# The band gap of Zr4HfO10 (Immm) as a function of pressure

Calculations with LAK in VASP were used to determine the pressure for which Zr4HfO10 (Immm) reaches a band gap of 4.101 eV, within 0.008 eV. The crystal structures had been relaxed beforehand with r2SCAN. The available runs are restricted to 0, 3, 6 and 12 GPa, and intermediate settings were not computed.

Starting at 12 GPa, we obtain 4.184 eV. With the first run at an extreme setting giving too high a value, there was only one way to go, and 3 GPa was run next, giving 4.076 eV. A linear estimate from the last two runs points to about 5.1 GPa. We used 6 GPa, as near to this as possible, and found 4.114 eV. Since the target of 4.101 eV lies between the results for 3 GPa and 6 GPa, which are neighbours among the available settings, and neither is within the tolerance, the search finds no suitable setting. The best is 6 GPa with 4.114 eV. A straight line through both results meets the target near 5.0 GPa.

Taken together, the runs described above are shown in the table below in the sequence in which they were done.

```
pressure (GPa)  band gap (eV)
12                      4.184
3                       4.076
6                       4.114
```